The task is to find, among 11 crystals of space group C2, a crystal with a formation energy of -3.1457 eV/atom give or take 0.1000 eV/atom. We work through the candidates one by one, using PBE in the unnamed plane-wave code. From earlier calculations, we already know the volume per atom of each candidate. The table below lists these values.

<table>
<tr><th>candidate</th><th>volume per atom (Å³)</th></tr>
<tr><td>Sc4SeS2O3</td><td>16.54</td></tr>
<tr><td>CsNiAs2Te7</td><td>36.15</td></tr>
<tr><td>Ga3In2N5</td><td>13.33</td></tr>
<tr><td>Sc2TaNbO8</td><td>11.28</td></tr>
<tr><td>Ga6SbAs2P3</td><td>23.16</td></tr>
<tr><td>AlInHgTe2Se2</td><td>32.01</td></tr>
<tr><td>CuAuSn4Bi4</td><td>27.94</td></tr>
<tr><td>V2MnNiO7</td><td>12.25</td></tr>
<tr><td>TiTa3Si6Ge2</td><td>15.01</td></tr>
<tr><td>ScInSi2O7</td><td>12.11</td></tr>
<tr><td>YSc4GaN6</td><td>11.84</td></tr>
</table>

Earlier results for crystals of space group C2 show that those with a larger volume per atom mostly have a higher formation energy as well. We use this to guide the choice among the candidates.

We begin with TiTa3Si6Ge2, which gives -0.4004 eV/atom.

Too high. The next candidate should have a smaller volume per atom, so we pick Sc2TaNbO8, with 11.28 Å³, and get -3.0797 eV/atom.

This crystal matches the target of -3.1457 eV/atom, so the search ends after two runs.